I want to find the strain along [001] under uniaxial stress at which NaBiO2 (C2/c) has a transverse strain of 0.25 %, within 0.05 %. For this I use MACE-MPA-0 in MACE. My calculations are limited to the following settings: -1.5, -0.75, +0.75 and +1.5 %.

At +1.5 % I obtain -0.47 %.

So far the result is too low, and I know that a crystal that is stretched in one direction usually shrinks across it. That points me to -0.75 %. It gives 0.25 %.

This is close enough to the target of 0.25 %, and the search ends after two runs.